At what strain along the line at right angles to a shortest lattice vector under uniaxial stress does the ionisation energy of GaSe (single layer) come to 5.769 eV, to within 0.005 eV? I looked for it with PBE+SOC, run in GPAW. Before these calculations, the structures were relaxed with PBE. Any run would have to use one of -3, -1.5, 0, +1.5 and +3 %.

At 0 %, the first result is 5.797 eV. That is too high. One run doesn't show which way to go, so I made a second one at -3 %. It gives 5.838 eV. A linear estimate through the last two runs points to about +2.0 %. +1.5 % is the nearest setting available, and it gives 5.770 eV. That is within the tolerance, so the search stops here.

Below are all the runs I just described, in the order they were made.

```
strain (%),ionisation energy (eV)
0,5.797
-3,5.838
1.5,5.770
```